One candidate at a time, calculations with r2SCAN+D3(BJ) in GPAW determine the band gap until one of 10 crystals that contain zinc gives 3.44 eV within 0.10 eV. A separate method, r2SCAN, supplies the relaxed crystal structures used here. For every candidate, the mean atomic mass is already known and appears in the table.

```
candidate  structure  mean atomic mass (u)
Li6ZnS4       P6_3mc                  21.4
K6ZnS4        P6_3mc                  38.9
Na6ZnS4       P6_3mc                  30.1
SrZn2Ge2      I4/mmm                  72.7
ZnCuS2          P3m1                  48.3
Zn3Al2N4        C2/c                  34.0
Mg2Zn3O5        Imm2                  32.5
ZnHg2Se3        P3m1                 117.2
Zn3P2          P-3m1                  51.6
ZnCu2PbS4     Pmn2_1                  66.0
```

In earlier results for crystals that contain zinc, the band gap is mostly smaller when the mean atomic mass is higher. The candidates are chosen with this in mind. The first candidate is ZnCu2PbS4. Its band gap is 0.00 eV. The value is too low, so Li6ZnS4, with a lower mean atomic mass of 21.4 u, comes next and gives 3.51 eV. This matches the target of 3.44 eV, and the search ends after two runs.